Search over 13 crystals of space group I4_1/a that contain oxygen for a band gap of 2.54 eV, within 0.20 eV. Method: PBEsol. Program: CP2K. One candidate per run. The table below gives the formation energy of every candidate. These values come from earlier calculations.

| candidate | formation energy (eV/atom) |
|---|---|
| WBiO4 | -1.65 |
| ZrHfO4 | -3.61 |
| HfTiO4 | -3.42 |
| ZrSiO4 | -3.13 |
| YTaO4 | -3.38 |
| ScNbO4 | -3.14 |
| ZrGeO4 | -2.60 |
| HfGeO4 | -2.70 |
| YNbO4 | -3.24 |
| WSbO4 | -1.57 |
| WPO4 | -1.31 |
| MoPbO4 | -1.86 |
| YVO4 | -3.07 |

For crystals of space group I4_1/a that contain oxygen, earlier results indicate that the band gap is mostly smaller where the formation energy is higher. The search uses this to decide which candidate to try. The search starts with HfTiO4. The result is 3.21 eV. That is too high. So the next candidate has a higher formation energy: YVO4, with -3.07 eV/atom. It gives 2.73 eV. That matches 2.54 eV. Search done after two runs.